## A target density among crystals that contain arsenic

Target: a density of 8.0 g/cm³, within 0.1 g/cm³, among 12 crystals that contain arsenic. Each candidate is calculated in turn using vdW-DF-cx in SIESTA. Listed below is the mean atomic mass of each candidate, known beforehand.

| candidate | structure | mean atomic mass (u) |
|---|---|---|
| In4AsP3 | P-43m | 78.4 |
| VInAs2I2 | Cm | 94.9 |
| SiSnAs2 | I-42d | 74.2 |
| GaAs | zinc blende | 72.3 |
| Al3As2P | I-4m2 | 43.6 |
| InBAsN | P-6m2 | 53.6 |
| Al5As4P | R3m | 46.6 |
| Be2Si2AsP3 | Pm | 30.3 |
| BaHgAsF | P4/nmm | 108.0 |
| Y2AsPS8 | I-4m2 | 45.0 |
| In3SbAs2 | P3m1 | 102.7 |
| Zn2Pb2As3P | C2 | 100.1 |

The choice is guided by earlier results for crystals that contain arsenic: where the mean atomic mass is higher, the density is mostly higher too.

The first candidate is Al3As2P, with a density of 3.2 g/cm³. As the value is below the target, BaHgAsF is chosen next for its higher mean atomic mass of 108.0 u. It yields 8.0 g/cm³. That matches the target of 8.0 g/cm³ within the tolerance, so this is the crystal looked for, found after two runs.